The aim is to find the biaxial strain in the (11-20) plane at which the volume per atom of HgCdSe2 (P3m1) comes to 26.519 Å³, within 0.070 Å³. Calculations with Stillinger-Weber in LAMMPS 22 Jul 2025 are used for this. The runs are restricted to the settings -4.5, -3, -1.5 and 0 %. Intermediate values cannot be computed.

A first run is made at 0 %. It gives 27.914 Å³. It is known that stretching a crystal usually gives it more volume. With the current value too high, this points to -3 % as the next setting, which gives 26.951 Å³.

A linear estimate through the two latest runs gives about -4.3 %. The run at the nearest setting, -4.5 %, yields 26.501 Å³. The target is 26.519 Å³, and this result falls within the tolerance. The search ends after three runs.